Debye temperature across crystals that contain gallium and the search for a target value

Using PET-OMAD-S in UPET 0.3.1, the Debye temperature of 9 crystals that contain gallium is calculated one at a time until one comes to 346 K, within 10 K.

Earlier calculations give the mean nearest-neighbour distance for every candidate, as follows:

```
candidate     structure  mean nearest-neighbour distance (Å)
ScAlGa2N4          Cmmm                                2.083
TaGaC2             P3m1                                2.022
GaIn3Te3Se           Cm                                2.921
YSc2Ga2N5           R3m                                2.207
GaInSeS            P2_1                                2.475
AlGa2Ag3S6         P31m                                2.403
AlGa2InAs2N2         Cm                                2.109
GaBAs2            P-4m2                                2.208
Ga2AsP            P-4m2                                2.388
```

Earlier results for crystals that contain gallium show that those with a larger mean nearest-neighbour distance mostly have a lower Debye temperature, so I used that to guide the choice.

1. I started with YSc2Ga2N5, which gave 552 K.
2. The value is too high, so the next choice was GaInSeS, whose mean nearest-neighbour distance is larger at 2.475 Å. It came out at 223 K.
3. A straight line through the last two results puts the target at a mean nearest-neighbour distance of about 2.375 Å. Of the candidates left, Ga2AsP comes nearest, at 2.388 Å, and it gave 349 K.

Since that is close enough to 346 K, this crystal is the one the search was meant to find, and the search ends after three runs.